Finding the strain along [110] under uniaxial stress that gives BaSn2PbO6 (P4/mmm) the wanted transverse strain

At what strain along [110] under uniaxial stress does BaSn2PbO6 (P4/mmm) reach a transverse strain of -0.42 %, within 0.04 %? To find out, I run calculations with r2SCAN+rVV10 in VASP 6.6.1. Runs are possible only at the following settings: -1.6, -0.8, +0.8 and +1.6 %.

The first run, at -1.6 %, gives 0.43 %. So far the result is too high. It is known that a crystal that is stretched in one direction usually shrinks across it. That points to -0.8 % as the next setting, and it gives 0.21 %. A linear estimate from the last two points puts the target near +1.49 %. I run at +1.6 %, the closest setting, and get -0.40 %. With this result inside the tolerance, the search is complete after three runs.